A search of crystals that contain lead for a specified bulk modulus

Among 12 crystals that contain lead, we look for a bulk modulus of 29.0 GPa, within 5.0 GPa, by computing one candidate at a time with SevenNet-l3i5 in SevenNet 0.13.0.

The table below gives the formation energy of every candidate from earlier calculations.

| candidate | formation energy (eV/atom) |
|---|---|
| Mg4SnPbO8 (F-43m) | -2.058 |
| ZrTiPb2O6 (P4/mmm) | -2.318 |
| SnPbBi2O6 (R-3) | -1.276 |
| SrNb2PbO6 (P4/mmm) | -2.349 |
| Ca3La3Pb2 (R-3m) | -0.389 |
| Sr2TiPbO6 (Fm-3m) | -2.370 |
| Sr2HfPbO6 (P4/mmm) | -2.488 |
| ZnPb5Se2S4 (C2/m) | -0.505 |
| BaSn2PbO6 (P4/mmm) | -1.764 |
| SrTa2PbO6 (Fm-3m) | -2.467 |
| Pb5Se4S (Immm) | -0.562 |
| ZrNbPb2O6 (P4/mmm) | -2.149 |

The choice of candidates follows a trend seen in earlier results for crystals that contain lead. In these, a higher formation energy usually comes with a lower bulk modulus.

We start with Sr2HfPbO6 and obtain a bulk modulus of 131.9 GPa.

Since the result is too high, the next candidate has a higher formation energy. SnPbBi2O6 (-1.276 eV/atom) gives 62.2 GPa.

A linear estimate from the last two results places the target near a formation energy of -0.699 eV/atom. The nearest remaining candidate, Pb5Se4S with -0.562 eV/atom, yields 46.9 GPa.

This is too high, so we turn to a crystal with a higher formation energy: Ca3La3Pb2, with a formation energy of -0.389 eV/atom, gives 31.6 GPa.

This makes it the crystal sought, and the search stops here.